To find which of 11 crystals that contain zinc has a minimum optical phonon frequency of 200.7 cm⁻¹ within 3.0 cm⁻¹, I calculated the candidates one by one with r2SCAN in the unnamed code. The table below gives the known mean atomic mass for every candidate.

| candidate | structure | mean atomic mass (u) |
|---|---|---|
| ZnCdSeS | Pmm2 | 72 |
| RbZnF3 | cubic perovskite | 42 |
| ZnCd5Te6 | P3m1 | 116 |
| ZnBeS2 | Pmc2_1 | 35 |
| MgZn3O4 | P3m1 | 36 |
| ZnCuO2 | P3m1 | 40 |
| ZnBeGe2N4 | I-4 | 34 |
| TiZnCu2S4 | I-42m | 46 |
| Zn2GeSnO6 | R3 | 42 |
| Zn3BeSeS3 | R3m | 48 |
| Cu2ZnSnSe4 | I-4 | 78 |

For crystals that contain zinc, earlier calculations show that the minimum optical phonon frequency mostly falls as the mean atomic mass rises: a higher mean atomic mass usually comes with a lower minimum optical phonon frequency. This guided my choice.

The first candidate is ZnCd5Te6, whose minimum optical phonon frequency comes out as 19.1 cm⁻¹. To raise the result, I turned to ZnBeS2, which has a lower mean atomic mass of 35 u. Its result is 83.2 cm⁻¹. The value is below the target. Moving to a lower mean atomic mass, I calculated ZnBeGe2N4, whose mean atomic mass is 34 u, and found 201.9 cm⁻¹. This crystal is therefore the one I was looking for.